The task is to find, among 15 crystals that contain selenium, one whose minimum direct gap is 2.39 eV to within 0.09 eV. Each candidate is calculated in turn with PBEsol in GPAW. For each candidate, the mean atomic mass is known in advance. It is listed here.

```
candidate	structure	mean atomic mass (u)
RbLiSe	P4/nmm	57.13
Zr3HfSe8	P-43m	90.33
Cd2SeS	P-4m2	83.96
Mg4Te3Se	I-42m	69.87
AlAgSeS	Cc	61.47
Nb2ZnCdSe7	C2	83.31
ZnBeCd4Te4Se2	P3m1	99.36
Tl3SeO4F	I4/mcm	86.12
BiSbTe2Se	Cm	132.98
CsKCdSe2	P-4m2	88.47
ZnCd4Se3S2	Imm2	81.61
LiAsSe2	Cc	59.95
NaBiSe2	R-3m	97.48
NaInSe2	I4/mcm	73.94
Na2Li2SeS	R3m	28.48
```

We can be guided by a trend seen before in crystals that contain selenium: those with a higher mean atomic mass mostly have a smaller minimum direct gap. Our first choice is Mg4Te3Se, which gives 2.20 eV. Too low. We therefore choose AlAgSeS, whose mean atomic mass is lower (61.47 u), and find 1.40 eV. Contrary to the rule of thumb, AlAgSeS takes us further from the target. Other factors besides the mean atomic mass must play a role, and we carry on. Since the value is too low, we look for a lower mean atomic mass. Na2Li2SeS, at 28.48 u, gives 2.59 eV. Since the value is too high, we look for a higher mean atomic mass. RbLiSe, at 57.13 u, gives 2.44 eV. This is the crystal we were looking for, so the search ends after four runs.